This search asks which biaxial strain in the (0001) plane gives Cd2TeS (P3m1) a volume per atom of 30.252 Å³, to within 0.070 Å³. Each step is a PBEsol calculation in VASP. Each candidate setting must come from this list: 0, +1.5, +3 and +4.5 %.

The search opens at 0 % with a result of 29.300 Å³. The current value is too low. It is known that stretching a crystal usually gives it more volume, so the search shifts to +1.5 % and finds 29.794 Å³. A linear estimate from the last two results points to about +2.9 %. We run the closest setting, +3 %, and get 30.288 Å³. That meets the target of 30.252 Å³ within the tolerance, so no further runs are needed.